## Searching crystals of space group Imm2 for a target band gap

Which of 11 crystals of space group Imm2 has a band gap of 1.415 eV, to within 0.060 eV? We calculate the band gap one candidate at a time with SCAN in VASP 6.6.1. Structure relaxation had been done separately, with PBEsol.

Each candidate's mean atomic mass is available in advance, as listed below.

```json
[
  {"candidate": "Al2Ga2InSb5", "mean atomic mass (u)": 91.7},
  {"candidate": "Zr2TaRuO8", "mean atomic mass (u)": 49.4},
  {"candidate": "Ga3P2N", "mean atomic mass (u)": 47.5},
  {"candidate": "Al3P2N", "mean atomic mass (u)": 26.2},
  {"candidate": "YScGaN3", "mean atomic mass (u)": 40.9},
  {"candidate": "HfMo4CN4", "mean atomic mass (u)": 63.0},
  {"candidate": "Ta2CN", "mean atomic mass (u)": 97.0},
  {"candidate": "In7As2P3N2", "mean atomic mass (u)": 76.8},
  {"candidate": "ZrHfW2Mo2", "mean atomic mass (u)": 138.2},
  {"candidate": "VNiPt", "mean atomic mass (u)": 101.6},
  {"candidate": "Zr3Sn3N8", "mean atomic mass (u)": 53.0}
]
```

The choice is guided by a trend seen in earlier results for crystals of space group Imm2: a higher mean atomic mass mostly means a smaller band gap.

1. The search begins with ZrHfW2Mo2. Its calculated band gap is 0.000 eV.
2. This is too low, so we go to a crystal with a lower mean atomic mass: Zr3Sn3N8, whose mean atomic mass is 53.0 u. It gives 1.388 eV.

This is the crystal we were after, which ends the search after two runs.